A search by Debye temperature among crystals that contain calcium

Which of these 13 crystals that contain calcium has a Debye temperature of 362.14 K, within 10.00 K? Each candidate is calculated in turn, with SevenNet-0 in SevenNet.

Each candidate has a known volume per atom from earlier work. The values are these:

| candidate | structure | volume per atom (Å³) |
|---|---|---|
| Ca8Bi3SbO2 | Amm2 | 26.87 |
| SrCaRu2O6 | Imm2 | 12.22 |
| Ca3InO | Pm-3m | 23.07 |
| CaZnO2 | I4_1/amd | 12.15 |
| CaCl2 | fluorite | 25.67 |
| Cs2CaV4O12 | P4/mmm | 18.59 |
| CaMg2CdSe4 | Cm | 29.77 |
| Ca6SnPbO2 | Fm-3m | 22.96 |
| Ba3Sr2CaO6 | P-62m | 19.06 |
| RbCaCO3F | P-6m2 | 15.65 |
| Ca3MgO4 | P4/mmm | 13.18 |
| CaCuO2 | P4/mmm | 12.00 |
| Ca2TaSnO6 | P4/mmm | 13.48 |

In crystals that contain calcium, the Debye temperature is mostly lower where the volume per atom is larger. Earlier results show this, and we use it to choose.

For CaCl2, the first candidate, the calculation gives 237.25 K. Too low. Next comes a crystal with a smaller volume per atom, Ba3Sr2CaO6 (19.06 Å³). Result: 300.35 K. Draw a straight line through the last two results. The target falls at a volume per atom of roughly 12.59 Å³. Next: SrCaRu2O6, with 12.22 Å³. It gives 376.70 K. The last two results define a straight line. It meets the target near a volume per atom of 13.52 Å³. Closest left: Ca2TaSnO6, at 13.48 Å³, giving 445.90 K. With Ca2TaSnO6 the result got worse, not better. So the volume per atom is not the whole story. The search continues. Since the result is too high, the next candidate has a larger volume per atom. This is Cs2CaV4O12, with 18.59 Å³. Its result: 270.03 K. By a linear estimate the target lies at a volume per atom near 15.91 Å³. Among those left, RbCaCO3F is closest (15.65 Å³). Its result: 362.16 K. The result is within the tolerance. The search ends with this crystal.